PdTe2 (CdI2 type): adjusting the share of Pd replaced by Pt to set the linear thermal expansion coefficient at 300 K

The question is at which share of Pd replaced by Pt the linear thermal expansion coefficient at 300 K of PdTe2 (CdI2 type) reaches 10.5 ×10⁻⁶/K, within 0.1 ×10⁻⁶/K. I answered it with PBEsol calculations in VASP 6.6.1. Runs are restricted to the following settings: 0, 33.3, 66.7 and 100 %.

Starting at 33.3 %, the result is 11.0 ×10⁻⁶/K.
The value is above the target. With a single point the direction is unknown, so I tried 100 % next, which gives 10.0 ×10⁻⁶/K.
A linear estimate from the last two points puts the target near 67 %. The closest setting that can be run is 66.7 %, and it gives 10.5 ×10⁻⁶/K.
That meets the target within the tolerance, and the search ends there.